Which of 14 crystals of three elements has a minimum direct gap of 1.22 eV, within 0.10 eV? I calculate the minimum direct gap with PBEsol in Quantum ESPRESSO, one candidate at a time. Earlier calculations provide the formation energy for each candidate, as follows.

\begin{tabular}{lrr}
\hline
candidate & structure & formation energy (eV/atom) \\
\hline
AuIrSe2 & R-3m & -0.1542 \\
Cs3AuS & P6\_3/mmc & -0.5644 \\
Ga7SbAs6 & I-4m2 & -0.2699 \\
LaAlO3 & cubic perovskite & -3.4165 \\
MgGa2O4 & Imma & -2.2169 \\
Ba2Cl2O & Cmmm & -2.5467 \\
CsNaSe & half-Heusler & -0.9183 \\
Sr2OF2 & Cmmm & -3.2418 \\
LiNbO2 & P6\_3/mmc & -2.5120 \\
Al3GaO6 & R3 & -2.8188 \\
ScIn2N3 & P-3m1 & -0.5987 \\
SiPbO3 & cubic perovskite & -1.9380 \\
InCo3O6 & R3 & -1.1915 \\
AlGa5P6 & P31m & -0.4271 \\
\hline
\end{tabular}

For crystals of three elements, a higher formation energy has mostly gone with a smaller minimum direct gap in earlier results, and this guided my choice. I start with Ba2Cl2O, whose minimum direct gap comes out at 3.18 eV. Too high, so next comes CsNaSe with a higher formation energy of −0.9183 eV/atom, giving 2.01 eV. That is too high, so I take a crystal with a higher formation energy next: AuIrSe2, with −0.1542 eV/atom. It gives 1.05 eV. From a straight line through the last two points, the target should lie at a formation energy of about −0.2895 eV/atom. Among the remaining crystals, Ga7SbAs6 at −0.2699 eV/atom is closest. It gives 0.16 eV. The result for Ga7SbAs6 moved away from the target, against the rule of thumb, so the formation energy is not all that counts. I continue the search. To bring the value up, I pick ScIn2N3, with a lower formation energy (−0.5987 eV/atom), and get 1.22 eV. So this crystal is the one I was looking for, found after five runs.